Goal: find the pressure at which Si2GeO6 (C222) has a density of 2.863 g/cm³ (±0.010 g/cm³). All runs used MACE-MPA-0 in MACE 0.3.16. Runs are only available at 0, 3, 6, 9 and 12 GPa.

Starting at 6 GPa: 2.934 g/cm³.

So far the result is too high. Because pressure raises the density, the setting moves to 3 GPa, which gives 2.866 g/cm³.

Close enough to 2.863 g/cm³, so that ends the search after two runs.